**Dependence of the density of CoPt3Si4 (P2_1/m) on biaxial strain in the (010) plane**

This section finds, by PET-OMAD-S calculations in UPET, the biaxial strain in the (010) plane at which the density of CoPt3Si4 (P2_1/m) comes within 0.01 g/cm³ of 11.10 g/cm³. Calculations are available only at 0, +1, +2 and +3 %.

Starting at +1 %, the value obtained is 11.17 g/cm³. The result is too high. The next setting, +3 %, was taken on the side indicated by the fact that stretching a crystal usually lowers its density. It gave 11.04 g/cm³. A straight line through the last two results puts the target near +2.1 %. At +2 %, the nearest setting available, the value is 11.10 g/cm³. This meets the target within the tolerance. No further runs were made.